Finding a crystal with a given ionisation energy among films that contain strontium

The search runs over 9 films that contain strontium. The target ionisation energy is 6.634 eV, within 0.090 eV. One candidate at a time gets a PBEsol calculation in VASP 6.6.1.

Earlier calculations already give the band gap for each candidate. The table shows them.

| candidate | crystal structure | film | band gap (eV) |
|---|---|---|---|
| SrZn2P2(11-20) | P-3m1 | 4.0 Å | 1.5 |
| SrMgSe2(110) | P4/mmm | 14.8 Å | 1.0 |
| BaSrS2(110) | – | 8 Å, Ba at the surface | 2.1 |
| Sr4MgZnN4(100) | Cmmm | 5.4 Å | 0.2 |
| SrCdSnH2(11-20) | P3m1 | 11.9 Å | 0.3 |
| CsSrBr3(001) | Pnma | 12.1 Å | 4.0 |
| Sr2HfTiO6(100) | I4/m | 5.6 Å | 3.6 |
| BaSrCu2O3(100) | – | 13 Å, Sr at the surface | 1.5 |
| Sr4Sb2O(100) | I4/mmm | 4.9 Å | 0.8 |

Earlier results for films that contain strontium show a trend. Those with a larger band gap mostly have a higher ionisation energy. We use this to guide the choice.

We calculate SrCdSnH2(11-20) first and get 4.271 eV. We fell short. So we pick Sr2HfTiO6(100), which has a larger band gap of 3.6 eV. The result is 5.394 eV. That is too low. So we want a crystal whose band gap is larger. We take CsSrBr3(001), with a band gap of 4.0 eV. It gives 6.574 eV. That is close enough to the target. This crystal is the one, and it took three runs to find.